At which pressure does the bulk modulus of CaMg2Sb2 (P-3m1) come to 65 GPa, within 2 GPa? Calculations with PET-OMAD-S, run in UPET, are used to answer this. Calculations are possible at 0, 2, 4, 6 and 8 GPa and at no other setting.

A first run at 0 GPa gives 40 GPa. An extreme setting was used first and produced a result below the target. Only one side of the range is left to search. 4 GPa gave 57 GPa. A straight line through the two latest results meets the target at about 5.9 GPa. The setting 6 GPa is taken as nearest and gives 64 GPa. This is close enough to the target. The search was completed in three runs.